# Setting pressure to obtain a target volume per atom for RuMoN2 (R-3m)

The aim was to find the pressure at which the volume per atom of RuMoN2 (R-3m) reached 9.371 Å³, within 0.010 Å³. Calculations with LDA in SIESTA were used to answer this. Runs were possible only at the following settings: 0, 2, 4, 6 and 8 GPa.

Starting at 0 GPa, the calculated value was 9.561 Å³. The current value was too high, and pressure lowers the volume per atom. Accordingly, 2 GPa was chosen as the next setting. Its run gave 9.512 Å³. A straight line through the last two runs reached the target at about 7.8 GPa. The nearest setting available was 8 GPa, which gave 9.368 Å³. The result lay close enough to the target of 9.371 Å³, so the search stopped here.

For reference, the runs described above are listed below in the order in which they were made.

| pressure (GPa) | volume per atom (Å³) |
|---|---|
| 0 | 9.561 |
| 2 | 9.512 |
| 8 | 9.368 |